### How the biaxial strain in the (110) plane can be chosen to give MnFe2Ni9 (P4/mmm) a required maximum atomic spin moment

Here the aim is to adjust the biaxial strain in the (110) plane until the maximum atomic spin moment of MnFe2Ni9 (P4/mmm) comes within 0.01 μB of 3.21 μB. Each run is a calculation with PBE in VASP 6.6.1. The geometry of each crystal was fixed in advance by a relaxation with PBEsol. In the present case, a calculation can be run at -1.5, 0, +1.5 and +3 % only.

At 0 %, the calculated value is 3.25 μB. The result exceeds the target. With only one point, the right direction is unknown, so a second calculation follows at -1.5 %. It gives 3.21 μB. This is within the tolerance of the target, so the search ends here after two runs.